# Mean nearest-neighbour distance of Al5Sb3Te3 (Pmm2) as a function of biaxial strain in the (001) plane

For Al5Sb3Te3 (Pmm2), which biaxial strain in the (001) plane gives a mean nearest-neighbour distance of 2.625 Å? Within 0.001 Å is close enough. Calculations with HSE06 in VASP will tell. Runs are only possible at 0, +0.5, +1 and +1.5 %.

A first calculation at +0.5 % gives 2.628 Å.

So far the value is too high. Since stretching a crystal usually moves its atoms apart, the search moves to 0 %. The result is 2.625 Å.

This meets the target of 2.625 Å. We stop here.